The task is to tune the biaxial strain in the (10-10) plane for ZnHgS2 (P3m1) until its in-plane stress is -1.30 GPa, give or take 0.10 GPa. Each run is a Stillinger-Weber calculation in LAMMPS 22 Jul 2025. Runs are possible only at -1, -0.5, +0.5 and +1 %.

The search begins at +1 %, where the value is 1.21 GPa. So far the value is too high. Physics helps here: more stretching needs more tensile stress. The next run therefore uses -0.5 % and gives -0.66 GPa. The linear estimate from the last two runs is about -1.01 %. We take -1 %, the closest available setting. The result is -1.34 GPa. Close enough. The search stops after three runs.